Using VASP at the PBE level, we searched for the pressure giving TiSi2O6 (C2) a change in volume per atom of −20.198 %, within 0.700 %. Only 2.5, 5, 7.5 and 10 GPa can be used as settings for the runs.

A first calculation at 5 GPa yields −15.640 %. That is too high, and one run does not show which way to go, so we tried 10 GPa next, which gives −23.431 %.

Drawing a straight line through the last two results suggests about 7.9 GPa. The nearest setting we can use is 7.5 GPa, giving −19.990 %. This is close enough to −20.198 %, and the search ends after three runs.